Locating a chosen maximum zone-centre phonon frequency without LO shift among crystals of space group P-3m1

Which of 15 crystals of space group P-3m1 has a maximum zone-centre phonon frequency without LO shift of 321.41 cm⁻¹, within 20.00 cm⁻¹? To find out, the maximum zone-centre phonon frequency without LO shift is calculated with GFN1-xTB in tblite for one candidate at a time.

The table that follows lists the mean nearest-neighbour distance of each candidate, taken from earlier calculations.

```
candidate  mean nearest-neighbour distance (Å)
Ti3CN2                                   2.089
Ge3C                                     2.180
SiGe2                                    2.467
Ag3Br2Cl                                 2.862
Ge2C                                     2.089
Ag3IBr2                                  2.966
LiW3S6                                   2.442
V3WC4                                    2.088
Al3AsP2                                  2.546
Si3Sn                                    2.437
Cu3IBr2                                  2.767
LiMo3S6                                  2.453
W2SeS3                                   2.435
WSeS                                     2.453
SiGe3                                    2.484
```

Earlier results for crystals of space group P-3m1 show that those with a larger mean nearest-neighbour distance mostly have a lower maximum zone-centre phonon frequency without LO shift. This trend guides the choice of candidates. For LiMo3S6, the first candidate, the calculation gives 386.18 cm⁻¹. The result lies above the target. The next candidate therefore has a larger mean nearest-neighbour distance, namely Al3AsP2 at 2.546 Å, and gives 280.80 cm⁻¹. Fitting a straight line to the last two results gives about 2.510 Å as the mean nearest-neighbour distance for the target. With 2.484 Å, SiGe3 is the nearest candidate left, and it comes out at 322.15 cm⁻¹. That matches the target of 321.41 cm⁻¹ within the tolerance, so this is the crystal that was looked for.